This part looks for the pressure that gives GaMo3 (Pm-3n) a density of 10.084 g/cm³, within 0.009 g/cm³. All runs use PBEsol in VASP. The settings we can compute are limited to 0, 1.5, 3 and 4.5 GPa.

Our first run is at 0 GPa and gives 10.022 g/cm³. The value so far is too low. Since pressure raises the density, the next setting to try is 3 GPa, which gave 10.141 g/cm³. Drawing a straight line through the last two results puts the target at about 1.6 GPa. We run at 1.5 GPa, the closest setting available, and get 10.082 g/cm³. This is close enough to the target of 10.084 g/cm³, and the search ends after three runs.